Calculations with PET-MAD-S 1.6+D3(BJ) in UPET are used to determine the pressure at which the lattice parameter a of Zn3HgS4 (Pm) equals 6.3262 Å, within 0.0060 Å. Runs can be performed at 0, 1.5, 3, 4.5 and 6 GPa, and at no other setting.

The search starts at 0 GPa, with a result of 6.3756 Å.

It is known that pressure usually shortens the lattice parameters. As the value was too high, the search moved to 3 GPa, and the result was 6.3072 Å.

A linear estimate based on the last two runs points to about 2.2 GPa, and the nearest available setting, 1.5 GPa, yields 6.3395 Å.

The target of 6.3262 Å falls between the results for 1.5 GPa and 3 GPa, which are neighbouring settings. Both results miss it by more than the tolerance. The nearest is 1.5 GPa, which gives 6.3395 Å. On a straight line between the two, the target corresponds to roughly 2.1 GPa.